Calculations with PBE in VASP search 13 crystals that contain lanthanum for a net spin moment per atom of 0.243 μB, within 0.050 μB, one candidate at a time.

The table below collects the mean nearest-neighbour distance of every candidate, taken from earlier calculations.

| candidate | structure | mean nearest-neighbour distance (Å) |
|---|---|---|
| LaCoO3 | cubic perovskite | 2.0763 |
| LaSm | R-3m | 3.7317 |
| LaYV2O6 | P4/mmm | 2.0893 |
| LaCeH6 | R-3m | 2.3567 |
| LaMn2Ge2 | I4/mmm | 2.5975 |
| LaGdSeO2 | P3m1 | 2.4886 |
| LaScRu2O6 | R3 | 2.0887 |
| La2AlRuO6 | R-3 | 2.0307 |
| LaTiRuSnO6 | F-43m | 2.1264 |
| LaTiAl2O6 | P-3m1 | 1.9400 |
| LaCo5 | P6/mmm | 2.5305 |
| La2AlNiO6 | R-3 | 2.0291 |
| La4Al3FeO12 | Im-3m | 2.0587 |

Earlier results indicate that, within crystals that contain lanthanum, the net spin moment per atom is mostly larger where the mean nearest-neighbour distance is larger. This trend guides the selection.

1. First in line is LaTiAl2O6, with a calculated net spin moment per atom of 0.100 μB.
2. Since the value is too low, the search moves to La2AlRuO6, whose mean nearest-neighbour distance is larger at 2.0307 Å. Its result is 0.100 μB.
3. The result falls short of the target. We turn to a crystal with a larger mean nearest-neighbour distance, LaYV2O6 with 2.0893 Å, and obtain 0.263 μB.

The search therefore ends with this crystal, after three runs.